Choosing among crystals of three elements to match a set transverse speed of sound

The question here is which of 14 crystals of three elements has a transverse speed of sound of 2.2 km/s, to within 0.1 km/s. We calculate the transverse speed of sound for one candidate at a time with PBEsol in ABINIT 10.8.3.

Earlier calculations provide the volume per atom for every candidate, shown here.

| candidate | structure | volume per atom (Å³) |
|---|---|---|
| TaNbIr6 | Fm-3m | 14.7 |
| Rb3AuO | Pm-3m | 32.7 |
| Ga2SbAs | P-4m2 | 25.6 |
| KSnP | P6_3mc | 28.9 |
| BaAlGa | P-6m2 | 28.9 |
| RbPbI3 | cubic perovskite | 48.5 |
| PbTiO3 | cubic perovskite | 12.0 |
| LiMgF3 | cubic perovskite | 11.6 |
| CaIn2Te4 | I-4 | 34.7 |
| Ga2InN3 | I-4m2 | 12.7 |
| ScGaN2 | R-3m | 10.3 |
| TaNbAl6 | Cmmm | 15.6 |
| KTaO3 | cubic perovskite | 12.7 |
| MgZnSe2 | P-4m2 | 24.2 |

Among crystals of three elements, a larger volume per atom has mostly gone with a lower transverse speed of sound in earlier results. We use this to choose the next candidate. A first calculation, for PbTiO3, yields a transverse speed of sound of 3.4 km/s. The result is too high. Choosing a larger volume per atom, we take MgZnSe2, whose volume per atom is 24.2 Å³, and get 2.2 km/s. This is the crystal we were looking for, so the search ends here.